Which of these 11 crystals of space group Cm has a density of 2.6 g/cm³, give or take 0.3 g/cm³? We go through them one by one, computing the density with SevenNet-0 in SevenNet 0.13.0.

Here is the mean atomic mass for each candidate, known before we start:

```
candidate,mean atomic mass (u)
ZrSiC2,35.8
InAlN2,42.5
Sc4InB2N7,29.6
Sc2Nb2AgAu,96.8
Si4Ge5Sn,59.4
Sc2AlGaN4,30.3
MgZrO3,32.7
CoNiRu,72.9
Si13Ge3,36.4
CdRh2Ge2Pb,111.8
Si4C,24.9
```

Among earlier results for crystals of space group Cm, those with a higher mean atomic mass mostly have a higher density, so that is what guides the choice here. We start with InAlN2, and its density comes out as 5.3 g/cm³. The value lies above the target. A crystal with a lower mean atomic mass should help, so Si4C (24.9 u) is next, giving 2.7 g/cm³. That matches the target of 2.6 g/cm³, so this is the crystal the search was after.